Our question is at what biaxial strain in the (001) plane the mean nearest-neighbour distance of Mo5Si3 (I4/mcm) reaches 2.5178 Å, allowing a tolerance of 0.0010 Å. To answer it, we run calculations with MACE-MPA-0 in MACE 0.3.16. Only -0.5, 0, +0.5 and +1 % are available as settings for the runs, and any answer must be chosen from among them.

A first run at 0 % gives us 2.5115 Å. With a value that is too low, we can use what physics tells us to pick the next setting. In this case stretching a crystal usually moves its atoms apart, which points toward +0.5 %, and that setting gives 2.5180 Å. That result is close enough to the target, 2.5178 Å, and the search ends after two runs.